I searched for the biaxial strain in the (111) plane at which the maximum zone-centre phonon frequency without LO shift of Li3ClO (Pm-3m) is 566.3 cm⁻¹, give or take 2.0 cm⁻¹, using PBEsol in VASP. For the setting itself, the options are limited to 0, +0.75, +1.5 and +2.25 %.

Starting at +2.25 %, the calculation gave 530.9 cm⁻¹. After the first result came back too low at an end of the range, the search could only go one way. +0.75 % was next in line and returned 554.8 cm⁻¹.

Drawing a straight line through the last two results puts the target near +0.03 %, so I went to the closest setting, 0 %, and got 566.9 cm⁻¹. That was close enough, so the search ended after three runs.

For reference, here are all of these runs in a table, in the order they were done.

```
strain (%)  max. phonon at Γ, no LO shift (cm⁻¹)
2.25                                       530.9
0.75                                       554.8
0                                          566.9
```